Which biaxial strain in the (0001) plane gives ZnBeS2 (R3m) a volume per atom of 17.53 Å³ within 0.04 Å³? Calculations with MACE-MPA-0 in MACE answer this. The accessible settings are limited to -1.6, -0.8, 0, +0.8 and +1.6 %.

Starting from 0 % gives 17.33 Å³. The value so far is too low. Since stretching a crystal usually gives it more volume, the next run uses +1.6 %, which gives 17.75 Å³.

By a linear estimate, the target lies at about +0.76 %. The next run uses +0.8 %, the nearest available, and gives 17.54 Å³. With the result this close to 17.53 Å³, within the tolerance, no further runs are needed. The search took three runs.